Which of 14 crystals of space group Amm2 has a maximum zone-centre phonon frequency without LO shift of 345.8 cm⁻¹, within 20.0 cm⁻¹? The maximum zone-centre phonon frequency without LO shift is calculated for one candidate at a time with PBE in VASP.

The following table gives the mean atomic mass, already known, for each candidate.

```
candidate,mean atomic mass (u)
CoNiB2,35
AlB3Sb2P2,46
Al4As3P,45
CsNbO3,55
AlIn3SbP3,73
AlIn3Sb2P2,85
CaZn3Se4,69
Al4BiP3,51
CdHg3SeS3,111
Na5LiS6,26
Al4AsP3,34
Al4SbP3,40
SrCaTi2O6,32
In5PS4Cl2,67
```

In earlier results on crystals of space group Amm2, the maximum zone-centre phonon frequency without LO shift was mostly lower for those with a higher mean atomic mass. This trend guides the choice.

The search starts with AlB3Sb2P2, which yields 627.1 cm⁻¹.

To bring the value down, the next choice has a higher mean atomic mass: AlIn3Sb2P2, with 85 u, giving 338.4 cm⁻¹.

This crystal is the match, and the search concludes.